The aim of this search is a band gap of 2.124 eV within 0.070 eV among 10 crystals that contain silver. The band gap of each candidate was calculated individually with HSE06 in VASP. All calculations used structures that had previously been relaxed with PBEsol.

I used the already known mean atomic masses of the candidates, collected in the following table.

```
candidate	structure	mean atomic mass (u)
CuAg3Hg2Sn2Te8	C2	128
MgAg2GeS4	I-42m	55
AlAgTe2	I-42d	98
Ag2GeS3	Cmc2_1	64
Mn3CrAgO8	C2/m	35
KVAgF6	F-43m	35
In3AgSb2Te2	P-4m2	119
Cs2InAgCl6	Fm-3m	70
GaAgSe2	P-4m2	84
K3Cr2AgO8	P-3m1	33
```

In earlier results for crystals that contain silver, the ones whose mean atomic mass is higher mostly have a band gap that is smaller. This trend, which I apply only within crystals that contain silver, guided the choice.

For the first candidate, GaAgSe2, the calculation gives 0.890 eV. Because this is too low, I picked Mn3CrAgO8 next, with a lower mean atomic mass (35 u). The calculation yields 2.117 eV. This crystal is therefore the one I was looking for.